Which of the point defects in crystals that contain nitrogen reaches a wanted defect formation energy

Using LDA in GPAW, I calculate the defect formation energy of 9 point defects in crystals that contain nitrogen one at a time until one gives 3.1 eV within 0.1 eV.

Earlier calculations provide the outward shift of the neighbours for each candidate, as follows.

| candidate | crystal structure | defect | mean outward shift of neighbours (Å) |
|---|---|---|---|
| Ge4SN4O | Cm | N vacancy (site 2 of 2), cell of 29 atoms | -0.1 |
| Si5GeN8 | Pm | N vacancy (site 2 of 8), cell of 27 atoms | -0.1 |
| ZnSiN2 | P3m1 | Zn vacancy, cell of 35 atoms | 0.0 |
| Al2GaN3 | P-3m1 | N vacancy (next to 3 Al and 3 Ga), cell of 23 atoms | 0.0 |
| Si9Ge3N16 | P1 | Si vacancy (site 8 of 9), cell of 27 atoms | 0.5 |
| Si3Ge3N8 | R3 | N vacancy (next to 1 Ge and 2 Si), cell of 27 atoms | -0.1 |
| Si2GeN4 | Pm | N vacancy (site 2 of 8), cell of 27 atoms | -0.1 |
| SiGe5N8 | Pm | N vacancy (site 4 of 8), cell of 27 atoms | -0.1 |
| Al2PN | R3m | P vacancy, cell of 27 atoms | -0.2 |

Among point defects in crystals that contain nitrogen, those with a larger outward shift of the neighbours have mostly shown a higher defect formation energy in earlier results. I relied on this when selecting candidates. For the Zn vacancy in ZnSiN2, the first candidate, I get 3.6 eV. That is too high, so I take a crystal with a smaller outward shift of the neighbours next: the N vacancy in Ge4SN4O, with -0.1 Å. It gives 3.1 eV. This crystal meets the target of 3.1 eV, which ends the search.